The goal is a crystal with a density of states near the Fermi level of 0.722 states/eV per atom, within 0.020 states/eV per atom, from among 12 crystals that contain tellurium. Each candidate is computed separately using PBE in Quantum ESPRESSO 7.5. Relaxation of the structures was done separately, with PBE+D3(BJ), before the present calculations. The candidates and their known mean atomic masses are listed here.

| candidate | structure | mean atomic mass (u) |
|---|---|---|
| TiTe2 | CdI2 type | 101.02 |
| CuTe2C2N2 | C2/m | 52.97 |
| VSnTe4 | P2/m | 113.34 |
| ReTeSe | P-6m2 | 130.93 |
| ReTeS | R3m | 115.29 |
| ReTeS | P6_3mc | 115.29 |
| Hf2VTe3Se3 | P3m1 | 114.18 |
| HfMoTeSe3 | P3m1 | 106.49 |
| PtSnTe4 | P2/m | 137.36 |
| TaWTe2Se2 | P-6m2 | 129.66 |
| ReMoTeS3 | P3m1 | 84.32 |
| TaMoTeSe3 | P3m1 | 106.90 |

Previous results for crystals that contain tellurium relate the two properties. Those with a higher mean atomic mass mostly have a higher density of states near the Fermi level, and this directs the choice. The calculation for TaWTe2Se2, the first candidate, yields 0.828 states/eV per atom. This is too high, so a crystal with a lower mean atomic mass is next: ReTeS (R3m), with 115.29 u. It gives 0.818 states/eV per atom. A value above the target calls for a lower mean atomic mass. The choice is HfMoTeSe3, whose mean atomic mass is 106.49 u, and its result is 0.394 states/eV per atom. By a linear estimate from the last two results, the target corresponds to a mean atomic mass near 113.30 u. VSnTe4, with 113.34 u, is the closest remaining candidate and gives 0.725 states/eV per atom. This crystal is the one sought, and the search ends.